Candidates: 10 crystals of space group R-3m. Wanted: a maximum zone-centre phonon frequency without LO shift of 475.94 cm⁻¹, tolerance 20.00 cm⁻¹. The maximum zone-centre phonon frequency without LO shift is computed candidate by candidate with MACE-MPA-0 in MACE. The following table gives the bulk modulus of each candidate. All values come from earlier calculations.

```
candidate   bulk modulus (GPa)
TiAl3Co3W               159.92
Ga3InCd2O8              138.62
ZnPbTe2                  45.43
CaAg4Sb2                 49.49
Eu2TeO                   56.58
GaAuS2                   76.30
KSbO2                    71.49
YScIn2N4                135.55
TiCrC2                  276.14
Hf4NbN5                 280.22
```

Guide for this search: among crystals of space group R-3m, those with a higher bulk modulus mostly have a higher maximum zone-centre phonon frequency without LO shift. This comes from earlier results.

The first candidate is GaAuS2. Its maximum zone-centre phonon frequency without LO shift comes out as 408.17 cm⁻¹. The value is too low, so the search moves to a higher bulk modulus. Ga3InCd2O8 has 138.62 GPa, and its result is 636.13 cm⁻¹. Too high. So the next pick has a lower bulk modulus. YScIn2N4, with 135.55 GPa, gives 490.76 cm⁻¹. This is the crystal the search was for. The search ends.